At which biaxial strain in the (0001) plane does the Fermi velocity of PdGeO2 (R-3m) reach 2.43 ×10⁵ m/s, within 0.03 ×10⁵ m/s? We answer this with PBEsol calculations in VASP. We can only run the calculations at -2.4, -1.2, 0, +1.2 and +2.4 %.

First setting: 0 %. Result: 2.49 ×10⁵ m/s. Too high so far. To learn which way to move, we add a run at -2.4 %, which gives 2.24 ×10⁵ m/s. The results at -2.4 % and 0 % enclose the target. Next comes -1.2 %, between them, which gives 2.34 ×10⁵ m/s. Neither -1.2 % nor 0 % gives a result within the tolerance, although the target of 2.43 ×10⁵ m/s lies between them and they are neighbours. The better of the two is 0 % with 2.49 ×10⁵ m/s. A straight line through both results crosses the target near -0.5 %.